Which of the crystals of four elements has the longitudinal speed of sound we need

The question for this entry: which of 13 crystals of four elements has a longitudinal speed of sound of 3.670 km/s, within 0.200 km/s? We calculate the longitudinal speed of sound with PET-OMat-S in UPET, one candidate at a time. For each candidate, the mean nearest-neighbour distance is known from earlier calculations and is given in the following table.

\begin{tabular}{lrr}
\hline
candidate & structure & mean nearest-neighbour distance (Å) \\
\hline
Ga2CdSiAs4 & I-42m & 2.4530 \\
Zr2Ti2VN5 & Imm2 & 2.1565 \\
HfMoCN & P3m1 & 2.1946 \\
TiNiWMo & F-43m & 2.6740 \\
Ba2Cu3As2O2 & I4/mmm & 2.3828 \\
Cr4CdCoO8 & F-43m & 2.0325 \\
Na2AlGaS4 & I-4 & 2.4059 \\
Zn4CdSe3S2 & I-4m2 & 2.4438 \\
TiNbPC & R3m & 2.2888 \\
HfTaSi3Ge & Cm & 2.5751 \\
Co5Ni3SiGe3 & P3m1 & 2.3638 \\
LaAlAu3Ge & P2/m & 2.7990 \\
Cd3HgTe2Se2 & P3m1 & 2.7519 \\
\hline
\end{tabular}

For crystals of four elements, earlier results show a longitudinal speed of sound that is mostly lower where the mean nearest-neighbour distance is larger. We let this guide which candidate to try.

The first candidate is HfMoCN. Its longitudinal speed of sound comes out as 6.866 km/s. To bring the value down we choose a larger mean nearest-neighbour distance: Cd3HgTe2Se2 has 2.7519 Å and gives 3.087 km/s. From the two latest results, a straight line gives a mean nearest-neighbour distance of roughly 2.6659 Å. Among those left, TiNiWMo is nearest with 2.6740 Å, and its result is 5.056 km/s. Closing this search with no result. The mean nearest-neighbour distance we need lies between 2.6740 Å and 2.7519 Å, judging from the results and from the rule we used to choose candidates. There is no candidate left untried in that range. Our best result was 3.087 km/s, obtained for Cd3HgTe2Se2.